The aim is to identify, among 8 crystals of three elements, one with a band gap of 0.355 eV within 0.080 eV. The candidates are calculated one after the other with PBEsol+D3 in SIESTA. All calculations were performed on structures that had been relaxed with PBEsol beforehand.

The candidates are listed below together with their mean atomic mass, which is already known.

```
candidate  structure  mean atomic mass (u)
MgZn4S5          I-4                    45
Mg2SeS           R3m                    40
Mg2TeS           R3m                    52
NaBiS2      I4_1/amd                    74
GaAlSb2        P-4m2                    85
AlGa5P6           Cm                    47
Ga5As3P2         R3m                    64
AgBiS2          R-3m                    95
```

Among crystals of three elements, earlier results indicate that the band gap is mostly smaller where the mean atomic mass is higher. The candidates are selected with this in mind. The first candidate is MgZn4S5, for which a band gap of 2.564 eV is obtained. A crystal with a higher mean atomic mass is needed because the last value is too high. The choice falls on AgBiS2 (mean atomic mass 95 u), which gives 0.381 eV. Since this value lies within the tolerance, the crystal is identified as the one that was sought, two runs having been made in all.